The target is a transverse speed of sound of 4.0 km/s, with a tolerance of 0.1 km/s, and the candidates are 11 crystals of space group Cm. Their transverse speed of sound is calculated one by one with SevenNet-l3i5 in SevenNet. For each candidate, the mean nearest-neighbour distance is already known from earlier calculations. These values are listed below.

| candidate | mean nearest-neighbour distance (Å) |
|---|---|
| In5BN6 | 1.919 |
| B6PN5 | 1.589 |
| Si4Ge5Sn | 2.443 |
| Pt3Te4Se2 | 2.624 |
| ScAl3O6 | 1.823 |
| Ta3Nb4VN8 | 2.188 |
| Mg2TiSiO6 | 1.790 |
| Al2In4As5P | 2.558 |
| Al6PN5 | 1.938 |
| Ga6PN5 | 1.996 |
| AlGa5AsN5 | 1.988 |

Earlier results suggest a useful rule for crystals of space group Cm: where the mean nearest-neighbour distance is larger, the transverse speed of sound is mostly lower. The search followed this rule in choosing candidates.

As a starting point, In5BN6 is calculated, giving a transverse speed of sound of 2.9 km/s. The value falls short of the target, and the search therefore moves to a smaller mean nearest-neighbour distance. For Mg2TiSiO6, with a mean nearest-neighbour distance of 1.790 Å, the result is 3.9 km/s. This value meets the target within the tolerance, so this crystal is the one being looked for.